A worked example: the mean nearest-neighbour distance of KPb2PCl2 (P-6m2) as a function of the pressure

Suppose we need the mean nearest-neighbour distance of KPb2PCl2 (P-6m2) to be 2.8795 Å, to within 0.0080 Å. At which pressure does that happen? Calculations with PET-MAD-S 1.6 in UPET 0.3.1 can tell us. In this tutorial, the only settings we can run are 0, 2, 4, 6 and 8 GPa.

As a first run, we take 0 GPa. This gives 3.0110 Å.

So far the value is too high. Since pressure usually brings the atoms closer together, the next setting should lie on the side this points to, so we try 2 GPa. It gives 2.9580 Å.

The last step went the right way but not far enough, so we go further, to 4 GPa. This gives 2.9153 Å.

From the last two runs, a linear estimate puts the target at roughly 5.7 GPa. We take 6 GPa, the nearest available setting, and obtain 2.8796 Å.

We are now within the tolerance, which ends the search after four runs.